## Which of the crystals that contain selenium has the wanted effective hole mass?

Among 10 crystals that contain selenium, we want one whose effective hole mass is 0.167 mₑ, within 0.040 mₑ. The effective hole mass comes from r2SCAN+D3(BJ) calculations in VASP, one crystal at a time.

The table below shows the minimum direct gap for each candidate. These values come from earlier calculations.

```
candidate   structure  minimum direct gap (eV)
In8TeSe6S          Cm                     0.82
In8Te4Se3S       P3m1                     0.41
Cd5HgSe3S3       P3m1                     0.77
W3SeS5             Cm                     1.91
TiSn3Se4S4      P-3m1                     0.55
Ga4TeSe3         P3m1                     1.01
HfSe2       CdI2 type                     1.79
W4Te3Se5           Cm                     1.19
Hg3AsSe3SI     P6_3mc                     1.65
W3MoTe4Se4         Cm                     1.17
```

For crystals that contain selenium, earlier results show that a larger minimum direct gap mostly goes with a larger effective hole mass. We use this to pick the next candidate.

We start with TiSn3Se4S4. Its effective hole mass comes out as 0.549 mₑ. The value is above the target. So the next crystal should have a smaller minimum direct gap. In8Te4Se3S has 0.41 eV, and it gives 0.159 mₑ. This matches the target of 0.167 mₑ. The search ends here.